Runs with PBEsol in GPAW are used to find the biaxial strain in the (001) plane at which FeP2 (Pnnm) reaches a minimum optical phonon frequency of 197.8 cm⁻¹. A deviation of up to 0.6 cm⁻¹ is accepted. Calculations can be done for 0, +1.5, +3 and +4.5 % and for no other setting.

A run at 0 % comes first. It gives 209.6 cm⁻¹. The first run sat at the edge of the available settings. Its value came out too high. All remaining candidates lie on one side, and +3 % is next. It yields 202.1 cm⁻¹. A linear estimate from the last two runs points to about +4.7 %. We run at +4.5 %, the closest setting available. The result is 197.5 cm⁻¹. This is within the tolerance of the target, 197.8 cm⁻¹. The search ends here, after three runs.